Target: an electron affinity of 3.643 eV, within 0.100 eV. Candidates: 10 films with (010) faces that contain bromine. Each is calculated in turn with HSE06@PBE in GPAW. Atomic positions and cells were first relaxed with PBEsol. The table lists the band gap of each candidate, taken from earlier calculations.

```
candidate           crystal structure                               film  band gap (eV)
Si3GeBr(010)                        –  13 Å, H-capped, Br at the surface          1.067
RbInBr4(010)                   P2_1/c                              3.6 Å          3.557
YTlBr4(010)                      Cmmm                             10.5 Å          4.353
AgBi2S3Br(010)                 P2_1/m                              6.0 Å          1.737
CdSbS2Br(010)                    C2/m                              7.8 Å          2.665
Li4BrCl3(010)                    C2/m                              9.1 Å          5.876
AlAuAsBr(010)                      Cc                             22.8 Å          2.272
Cs2BrClO6(010)                     Cm                              6.4 Å          5.939
CsRbSiI5Br(010)                  Imm2                              7.9 Å          1.486
Zr3Si3Br2N6F4(010)                  –             7 Å, Br at the surface          4.291
```

For films with (010) faces that contain bromine, earlier results link a larger band gap to a smaller electron affinity in most cases, which helps pick the next candidate. CdSbS2Br(010) comes first. Its electron affinity is 3.936 eV. Too high. Next comes RbInBr4(010), with a larger band gap of 3.557 eV. Result: 3.620 eV. The result lies within the tolerance, so this is the crystal being sought.